The aim is to identify which of 11 crystals that contain nitrogen has a formation energy of −1.1427 eV/atom, within 0.0500 eV/atom. The formation energy is calculated for one candidate at a time with WC in SIESTA.

Earlier calculations provide the volume per atom for every candidate, as shown below.

\begin{tabular}{lrr}
\hline
candidate & structure & volume per atom (Å³) \\
\hline
GaIn3As3N & Pmm2 & 23.510 \\
TaNbN2 & P-6m2 & 10.748 \\
Zr2RuN3 & P-3m1 & 11.027 \\
MgGeN2 & R3m & 12.274 \\
ZnGa6SiN8 & Pm & 11.247 \\
CuBiNF & P3m1 & 16.988 \\
ZnIn6SiN8 & Pm & 14.695 \\
Hf3Ge3N8 & Pm & 14.343 \\
ScInN2 & R-3m & 11.999 \\
AlGaAsN & P3m1 & 16.371 \\
HfTaVN3 & P3m1 & 10.235 \\
\hline
\end{tabular}

In earlier results for crystals that contain nitrogen, the volume per atom and the formation energy mostly rise together: a larger volume per atom goes with a higher formation energy. This trend is used in selecting the next candidate.

Hf3Ge3N8 was calculated first and yielded −0.9534 eV/atom.

Since the value was above the target, MgGeN2 was tried next, with a smaller volume per atom of 12.274 Å³. The result was −0.5730 eV/atom.

Against the expected trend, MgGeN2 moved the value further from the target. Factors other than the volume per atom therefore play a part, and the search goes on. To bring the value down, the search moved to a smaller volume per atom: HfTaVN3, with 10.235 Å³, gave −1.5783 eV/atom.

Joining the last two results by a straight line, the target corresponds to a volume per atom of approximately 11.119 Å³. The calculation for Zr2RuN3, the nearest remaining candidate at 11.027 Å³, gave −1.4190 eV/atom.

Being below the target, the result points to a larger volume per atom. For ScInN2 (volume per atom 11.999 Å³), the calculation gave −1.1262 eV/atom.

This crystal reproduces −1.1427 eV/atom within the tolerance and is therefore the one that was looked for.